We want the biaxial strain in the (0001) plane at which Al2SbP (R3m) has an in-plane stress of −1.4 GPa, to within 0.1 GPa. To find it we run MACE-MPA-0 in MACE at several settings. The setup allows runs at -1, -0.5, +0.5 and +1 % and at nothing in between.

Starting point: +0.5 %, which gives 0.6 GPa. The current result is too high. It helps to recall that more stretching needs more tensile stress. Following that, we moved to −1 %, with a result of −1.3 GPa. That meets the target of −1.4 GPa within the tolerance, so no further runs are needed.